### Selection among crystals of four elements by minimum direct gap

This section searches 11 crystals of four elements for a minimum direct gap of 0.60 eV within 0.09 eV, calculating one candidate after another with vdW-DF-cx in Quantum ESPRESSO. Crystal structures were relaxed beforehand with r2SCAN.

For every candidate the mean atomic mass is available in advance:

```
candidate    structure  mean atomic mass (u)
NaLiSn4Cl10       I422                 53.70
LaScB2S6           R-3                 39.78
LaScAl2O6         Imm2                 33.38
NaGaSnS4           I-4                 48.52
LiGaSnS4           I-4                 46.23
Cd4TeSeS2           Cm                 90.04
LaScB2Te6          R-3                 97.11
Al8Sb4As3P          C2                 59.91
Y2GaIn3N6           Cm                 56.34
GaAuSnS4           I-4                 73.38
GaAgSnS4           I-4                 60.65
```

The choice is guided by earlier results for crystals of four elements, in which a higher mean atomic mass was mostly accompanied by a smaller minimum direct gap.

Run 1: NaGaSnS4, 2.37 eV. Too high. Next: Cd4TeSeS2, with a higher mean atomic mass (90.04 u). Result: 0.33 eV. The result falls short of the target. The next candidate has a lower mean atomic mass: GaAuSnS4 (73.38 u), giving 0.87 eV. The closest result, 0.33 eV, belongs to Cd4TeSeS2. According to the results and the rule that guided the search, the wanted crystal should have a mean atomic mass of at least 73.38 u and at most 90.04 u. Since no untried candidate lies in this range, the search ends here, after three runs.